Screening crystals of space group C2 for a wanted value of the formation energy

Out of 14 crystals of space group C2 we seek one whose formation energy is -0.9395 eV/atom to within 0.1000 eV/atom, computing the formation energy for one candidate at a time with r2SCAN in the unnamed code. The table below summarises the volume per atom for each candidate, taken from earlier calculations.

```
candidate    volume per atom (Å³)
Li2Ga2SeS3                  20.77
Ga3As2PO12                  13.45
Cu4PdSn                     13.68
Si2SnO6                     14.02
Sc2TaNbO8                   10.98
Li4GeCO6                     9.76
TiNiSi2Ge2                  14.36
Sn4Se7S                     32.09
Cd6TeS5                     26.82
Zn2Cd3Sn3O8                 14.99
YScN2                       13.05
Al2Ga4P5N                   18.40
Si4Ge3CO16                  13.26
ScPSe2S2                    25.21
```

For crystals of space group C2, earlier results suggest that the volume per atom and the formation energy mostly rise together. Candidates with a larger volume per atom are therefore expected to have a higher formation energy. We start with Sc2TaNbO8. Its formation energy comes out as -3.3862 eV/atom. The value is too low, so the search turns to a larger volume per atom: Cd6TeS5, at 26.82 Å³, gives -0.7655 eV/atom. From the last two points, a straight line suggests a volume per atom of about 25.77 Å³. Among those left, ScPSe2S2 is closest at 25.21 Å³. Its result is -0.9119 eV/atom. This value satisfies the tolerance, and the search among the crystals stops with this one.